**ZnO (rock salt): search over pressure for a target shear modulus**

Target for ZnO (rock salt): a shear modulus of 77.6 GPa, within 0.7 GPa. I change the pressure and calculate each setting with PBEsol in VASP 6.6.1. For this, I am restricted to runs at 0, 3, 6 and 12 GPa.

The first run, at 0 GPa, gives 69.3 GPa. My starting point was already at the end of the range, and the result there was too low. That leaves only one direction to go, so the next run was 6 GPa, which gave 77.3 GPa. That matches 77.6 GPa within tolerance. Done.